The goal is a minimum direct gap of 0.37 eV for CdCu2SiTe4 (I-42m), within 0.02 eV. We vary the pressure and calculate each setting with PBEsol in SIESTA. We can run the calculations only at 0, 2, 4 and 8 GPa.

Starting at 0 GPa, we obtain 0.34 eV. Our first run sits at an extreme setting, and its value comes out too low. Only settings on one side remain, so we try 4 GPa next, which gives 0.53 eV. The runs at 0 GPa and 4 GPa enclose the target, so we pick 2 GPa between them and obtain 0.43 eV. Our runs at 0 GPa and 2 GPa enclose 0.37 eV, but both miss it by more than the tolerance, and no setting lies between them. We therefore report 0 GPa as the closest, with 0.34 eV. A linear estimate places 0.37 eV at about 0.7 GPa.